### Adjustment of biaxial strain in the (0001) plane to reach a prescribed density for AlGaIn5N7 (R3m)

The biaxial strain in the (0001) plane at which the density of AlGaIn5N7 (R3m) reaches 6.35 g/cm³ within 0.02 g/cm³ is sought. It is determined by PBE calculations with the unnamed code. Results can be obtained at -2.4, -1.2, 0, +1.2 and +2.4 % and at no intermediate or additional settings.

A first run is made at 0 %, giving 6.22 g/cm³. It is known that stretching a crystal usually lowers its density. With the current value too low, -2.4 % was therefore chosen next, and 6.45 g/cm³ was obtained. A straight line through the last two runs reaches the target at about -1.4 %. The nearest available setting is -1.2 %, which gives 6.34 g/cm³. With this, 6.35 g/cm³ is matched within the tolerance after three runs, and the search is closed.